## Finding the strain along [001] under uniaxial stress that gives Cd4SiSnO8 (I-4) a target transverse strain

The transverse strain of Cd4SiSnO8 (I-4) should come to 0.7 %, within 0.1 %. I search over the strain along [001] under uniaxial stress, with PET-MAD-S 1.6 in UPET. The available settings are -1.5, -0.75, +0.75 and +1.5 %, and nothing in between.

I start at +0.75 %. It gives -0.3 %. Current result: too low. Because a crystal that is stretched in one direction usually shrinks across it, the next setting is -0.75 %. It gives 0.4 %. A straight line through the last two runs reaches the target at about -1.39 %. The nearest setting available is -1.5 %, which gives 0.7 %. This result is within the tolerance, so no further runs are needed.